The lattice parameter c of Si (C2/m) is to be brought to 6.61 Å, within 0.01 Å, by a suitable choice of share of Si replaced by Ge. The calculations use r2SCAN in GPAW. Calculations can be run only at the settings 0, 37.5, 62.5, 75 and 100 %, so the answer has to be taken from among these values.

The first run, at 75 %, gives 6.52 Å.

With the result too low and only one point so far, a second run at 100 % is needed. It yields 6.61 Å. The target, 6.61 Å, is reached within the tolerance, so the search ends.